Among 12 films that contain oxygen, the one with an electron affinity of 6.5 eV, within 0.1 eV, is sought. The electron affinity is calculated for one candidate at a time with r2SCAN in VASP 6.6.1. The geometries were not relaxed in these calculations but had been optimized earlier with PBEsol.

For each candidate, the band gap has been obtained in earlier calculations. These values are collected in the table below.

| candidate | crystal structure | film | band gap (eV) |
|---|---|---|---|
| TiGeO4(001) | P-42_1m | 17.6 Å | 1.98 |
| Sc2TeSeO(11-20) | R3m | 5.5 Å | 1.66 |
| LuTaO4(010) | P2/c | 10.8 Å | 4.56 |
| SiGeO4(100) | Pmn2_1 | 8.3 Å | 1.75 |
| Al2O3(11-20) | R-3c | 9.6 Å | 3.95 |
| Ag6TeO6(11-20) | R-3 | 10.3 Å | 0.53 |
| Bi2O3(0001) | R-3c | 9.2 Å | 2.37 |
| SnO2(110) | rutile | 6.8 Å | 1.57 |
| ZrHfO4(010) | Pmmn | 8.9 Å | 3.54 |
| Sc2BiBrO4(101) | – | 7 Å, O at the surface | 3.24 |
| Gd2O3(0001) | P-3m1 | 17.5 Å | 4.26 |
| Lu2O3(0001) | P-3m1 | 5.6 Å | 4.43 |

In earlier results for films that contain oxygen, the band gap and the electron affinity mostly change in opposite directions. This relation, limited to films that contain oxygen, served as a guide in the search.

Starting with Al2O3(11-20), a value of 3.3 eV is obtained. This result is too low, so a crystal with a smaller band gap is taken next: SnO2(110), with a band gap of 1.57 eV. It gives 6.5 eV. This is within the tolerance of the target, 6.5 eV, and this crystal is therefore identified as the one sought. The search ended after two runs.